# Uniaxial stress of BiSb3Te6 (R3m) as a function of strain along [1-100] under uniaxial stress

We search for the strain along [1-100] under uniaxial stress that brings the uniaxial stress of BiSb3Te6 (R3m) to -0.53 GPa ± 0.10 GPa, using PET-MAD-S 1.6+D3(BJ) in UPET. Calculations are available only at -2.4, -1.2, +1.2 and +2.4 %.

Starting from -2.4 % gives -1.10 GPa.

The search moves to -1.2 %, because the value is too low and more stretching needs more tensile stress. The result there is -0.55 GPa.

The tolerance is met, and the search concludes.